It was to be determined which of 16 crystals of space group Imm2 has a longitudinal speed of sound of 5.40 km/s within 0.10 km/s. Candidates were calculated one after the other using MACE at the MACE-MPA-0+D3(BJ) level.

Values of mean nearest-neighbour distance from earlier calculations are collected below for all candidates.

| candidate | mean nearest-neighbour distance (Å) |
|---|---|
| BaSc2TiO6 | 1.995 |
| HfTi2SnO8 | 1.976 |
| Al3BiAs2 | 2.499 |
| Al4GaAs5 | 2.453 |
| Al3As2P | 2.389 |
| Al3In2As4P | 2.472 |
| CdHg4Te5 | 2.836 |
| Zn3Be2O5 | 1.767 |
| Al3SbAs2 | 2.478 |
| TaNbN2 | 2.210 |
| Mg4Zn3O7 | 2.111 |
| Zr3Ge3N8 | 1.962 |
| SiGe2SnO8 | 1.853 |
| In2BP3 | 2.171 |
| BaMgMnO3 | 2.204 |
| LaYAl2O6 | 1.988 |

For crystals of space group Imm2, it was found earlier that the longitudinal speed of sound is mostly lower where the mean nearest-neighbour distance is larger. This trend is used in selecting candidates.

The first candidate was BaMgMnO3, for which a longitudinal speed of sound of 5.54 km/s was obtained. The value exceeds the target. Accordingly, TaNbN2, whose mean nearest-neighbour distance is larger at 2.210 Å, was calculated next and yielded 7.18 km/s. The result for TaNbN2 moved away from the target, contrary to the rule of thumb. The mean nearest-neighbour distance is therefore not the only factor, and the search was continued. Since the last result was too high, a candidate with a larger mean nearest-neighbour distance was taken. For Al3SbAs2 (2.478 Å), 5.46 km/s was obtained. This crystal meets the tolerance and is recorded as the result of the search, which required three runs.